This search looks among 11 crystals that contain germanium for one with a minimum direct gap of 4.1 eV, within 0.2 eV. Candidates are calculated one by one with PBEsol in GPAW 26.7.0. Earlier calculations report the volume per atom for all candidates. The values are collected in the following table.

\begin{tabular}{lrr}
\hline
candidate & structure & volume per atom (Å³) \\
\hline
TiGeO4 & P-42\_1m & 9.957 \\
ZrGe2O6 & C222 & 19.501 \\
Ge2Bi2O7 & Fd-3m & 11.972 \\
MgGeO3 & R-3 & 9.836 \\
ZrSi5Ge2C4 & R3 & 13.981 \\
Hf2GeN4 & P2\_1/m & 14.631 \\
Si3GeSn2 & I-4m2 & 25.015 \\
Si3Ge4Sn & P-4m2 & 23.032 \\
SiGe & C2/c & 21.444 \\
ZnAg2GeS4 & I-4 & 20.911 \\
Si3Ge5Sn2 & C2 & 23.911 \\
\hline
\end{tabular}

We choose candidates using a trend in earlier results for crystals that contain germanium. In these, the minimum direct gap is mostly smaller when the volume per atom is larger.

The search begins with Si3Ge4Sn. Its minimum direct gap is 0.2 eV. Since the value is too low, we move to a smaller volume per atom. The candidate is TiGeO4 (9.957 Å³), which gives 1.5 eV. This is under the target. Next is MgGeO3, with a smaller volume per atom of 9.836 Å³. The result is 4.1 eV. This crystal is the one we looked for. The search ends here.